### Finding the biaxial strain in the (0001) plane at which ZnCdHgS3 (P3m1) has the desired volume per atom

This search concerns ZnCdHgS3 (P3m1): which biaxial strain in the (0001) plane brings its volume per atom to 22.42 Å³, within 0.05 Å³? Each run is a calculation with PBEsol in VASP. The runs are restricted to the settings -3.6, -2.4, -1.2 and 0 %. Intermediate values cannot be computed.

The search begins at 0 %, with a result of 23.10 Å³. The value obtained is too high. Physically, stretching a crystal usually gives it more volume. The search accordingly proceeds to -1.2 %, with a result of 22.77 Å³. A linear estimate through the two latest runs gives about -2.5 %. The run at the nearest setting, -2.4 %, yields 22.45 Å³. The target is 22.42 Å³, and this result falls within the tolerance. The search ends after three runs.